# TaW5Mo2 (Pm): the biaxial strain in the (010) plane required for a prescribed in-plane stress

For TaW5Mo2 (Pm), we searched for the biaxial strain in the (010) plane yielding an in-plane stress of −5.37 GPa within 1.00 GPa, with each run calculated at the PBEsol level in the unnamed code. Runs can be carried out only at -2, -1, +1 and +2 %, with no intermediate settings.

At +1 %, the initial run returns 4.78 GPa.

So far the value is too high. It is known that more stretching needs more tensile stress, and the search therefore continues with −1 %, for which we obtain −5.11 GPa. Since this is within the tolerance, the search is complete after two runs.